The task was to identify which of 10 crystals that contain gallium has a maximum atomic spin moment of 7.1 μB within 0.2 μB. The maximum atomic spin moment was computed successively for individual candidates with PBE+U in VASP.

Earlier calculations provide the volume per atom for all candidates, as summarised below.

```
candidate,volume per atom (Å³)
Gd3Ga2Pt6 (Im-3m),20.0
MnGa7Bi4O18 (P2),13.7
Sr2MnGaO5 (Ima2),13.9
Ga2FeO4 (Imma),10.9
Al2GaCoO6 (R3),9.1
EuMn2Ga2Co (P6/mmm),17.1
Li2V3GaO8 (P2/c),10.7
GdGa3Os (Pm-3m),18.1
Li2EuGaF7 (Imma),12.7
GaFeNiO4 (Imma),10.7
```

The choice of candidates was guided by earlier results for crystals that contain gallium, in which a larger volume per atom mostly goes with a larger maximum atomic spin moment.

The search started with Li2V3GaO8, whose maximum atomic spin moment comes out as 1.8 μB. With the value below the target, the search moved to Gd3Ga2Pt6, a crystal with a larger volume per atom (20.0 Å³), which gives 7.0 μB. The result lies within the tolerance, and this crystal is therefore the one sought.